The search described below seeks the strain along [100] under uniaxial stress at which La2LuYO6 (Pm) has a uniaxial stress of 2.459 GPa, within 0.300 GPa, with every run done with PBE in VASP. Runs are available at -3, -1.5, +1.5 and +3 % and at no other settings, which means the setting in question can only be one of these.

The search begins at +1.5 %, where the result is 1.523 GPa. It is known that more stretching needs more tensile stress. With the current value too low, this pointed the search toward +3 %, and the run there gave 2.966 GPa. Here the search stops short of success: the target 2.459 GPa lies between the results for +1.5 % and +3 %, with no setting in between, and neither result is within the tolerance. The closer one is +3 %, at 2.966 GPa, and linear interpolation suggests about +2.5 %.